This memo tracks a search: for Se (P3_221), what biaxial strain in the (10-10) plane brings the minimum direct gap to 0.429 eV within 0.010 eV? Each run uses PBE+D3(BJ) in VASP. The choice is restricted to the settings we can actually run, which are -1.6, -0.8, 0, +0.8 and +1.6 %.

We start at 0 % and get 0.507 eV. Since the result is too high and a single run gives no direction, we add a run at +1.6 %, which gives 0.351 eV. A straight line through the last two runs reaches the target at about +0.80 %. The nearest available setting is +0.8 %, which gives 0.425 eV. The search ends here, since this is within the tolerance. Total: three runs.